**Selection of a crystal by density from crystals that contain phosphorus**

The question is which of 9 crystals that contain phosphorus has a density of 5.542 g/cm³, within 0.060 g/cm³. The density is calculated with PBE in CP2K, one candidate at a time.

The table below gives the known mean atomic mass of every candidate.

```json
[
  {"candidate": "Sc2PC2 (I4/mmm)", "mean atomic mass (u)": 28.98},
  {"candidate": "AlInSbP (P3m1)", "mean atomic mass (u)": 73.63},
  {"candidate": "Ga5InAs3P3 (P31m)", "mean atomic mass (u)": 65.09},
  {"candidate": "Al4BiSbP2 (Pmm2)", "mean atomic mass (u)": 62.58},
  {"candidate": "In2PN (P-4m2)", "mean atomic mass (u)": 68.66},
  {"candidate": "GaIn3P4 (Amm2)", "mean atomic mass (u)": 67.26},
  {"candidate": "Ge3P2N2 (Pm)", "mean atomic mass (u)": 43.98},
  {"candidate": "AlTlSbP (P3m1)", "mean atomic mass (u)": 96.02},
  {"candidate": "Ta3NbAsP3 (Cm)", "mean atomic mass (u)": 100.45}
]
```

Among crystals that contain phosphorus, a higher mean atomic mass has in earlier results mostly gone with a higher density, which served as a guide in choosing the next candidate.

1. The initial candidate, GaIn3P4, has a calculated density of 4.436 g/cm³.
2. Since the value falls short of the target, the next candidate is AlInSbP, whose mean atomic mass is higher at 73.63 u. Its result is 4.308 g/cm³.
3. The outcome for AlInSbP runs counter to the expected trend, so the mean atomic mass cannot be the sole guide. As the value is below the target, AlTlSbP is chosen next for its higher mean atomic mass of 96.02 u, and it gives 5.512 g/cm³.

Its result meets the target of 5.542 g/cm³ within the tolerance, which identifies it as the crystal sought.